At which biaxial strain in its plane does the minimum direct gap of Bi3Sb3Te6SeS2 (single layer) reach 1.661 eV, within 0.005 eV? Calculations with GLLB-SC in GPAW answer this. The geometries are those obtained by relaxing each crystal with LDA. Runs can only be done at -1.6, -0.8, 0, +0.8 and +1.6 %. Nothing in between is available.

Starting at 0 %, the calculation returns 1.608 eV.

This is too low, and a single run does not show which way to go. A second run at −1.6 % gives 1.663 eV.

This meets the tolerance, which ends the search after two runs.

An exact value of 1.661 eV would lie at about −1.542 %, by interpolation between runs.